The question addressed here is the strain along the line at right angles to a shortest lattice vector under uniaxial stress needed for the mean nearest-neighbour distance of GaS (single layer) to reach 2.3648 Å within 0.0005 Å. It is answered by PBE calculations run in GPAW 26.7.0. Calculations are available only at -0.8, 0, +0.8 and +1.6 %.

A first calculation at 0 % yields 2.3713 Å. It is known that stretching a crystal usually moves its atoms apart. Given a result that is too high, the search continued with -0.8 %, which gave 2.3646 Å. This lies within the tolerance, and the search ends after two runs. Interpolation between the runs places the exact value of 2.3648 Å at about -0.776 %.